Using EAM in LAMMPS, the mean nearest-neighbour distance is calculated for candidates from 9 crystals of space group Pmmm in turn until one lies within 0.0060 Å of 2.5022 Å. The candidates and their known mean atomic mass are as follows.

| candidate | mean atomic mass (u) |
|---|---|
| Fe3Co4Ni5 | 58.06 |
| CoCuPdPt | 105.99 |
| FeCoNi4Pt2 | 92.46 |
| Fe3Pd4Pt | 98.54 |
| Ag3Pt | 129.67 |
| Fe2CoAu | 91.90 |
| Fe2CoAg | 69.62 |
| Fe2CoCu | 58.54 |
| FeCoPd2 | 81.90 |

Among crystals of space group Pmmm, a higher mean atomic mass has mostly gone with a larger mean nearest-neighbour distance in earlier results. The choice of candidates follows this trend.

1. The search starts with FeCoPd2, which gives 2.6452 Å.
2. To bring the value down, Fe3Co4Ni5 is calculated next, with a lower mean atomic mass of 58.06 u. It yields 2.5046 Å.

This crystal meets the target, which ends the search.